Finding the pressure at which the shortest interatomic distance of LaP (CsCl type) is 3.133 Å, within 0.006 Å, took several PBEsol calculations in the unnamed plane-wave code, which I describe below. The settings open to us are -2, -1, 0, 1.8, 4.2, 9, 18, 30 and 60 GPa, and no other values can be run.

The first setting was 0 GPa, with a result of 3.108 Å. Since the value was too low and pressure usually brings the atoms closer together, the sensible next step was -2 GPa. It gave 3.135 Å. Since this lies within the tolerance, the search was complete after two runs.